The target is a strain normal to the plane of -0.614 % for YSe (rock salt), with a tolerance of 0.060 %. The biaxial strain in the (001) plane is varied, and each setting is calculated with r2SCAN in VASP 6.6.1. Only the values -2.4, -1.2, +1.2 and +2.4 % can be sampled in the calculations.

At -2.4 %, the first run gives 0.579 %. The value so far is too high. We know that a crystal that is stretched in a plane usually gets thinner across it. The next run therefore used -1.2 %. It gave 0.304 %. A straight line through the last two runs reaches the target at about +2.8 %. The nearest available setting is +2.4 %, which gives -0.618 %. This meets the target of -0.614 % within the tolerance. The search ends.

The following table gives all runs above, in the sequence in which they were made.

```
strain (%)	normal strain (%)
-2.4	0.579
-1.2	0.304
2.4	-0.618
```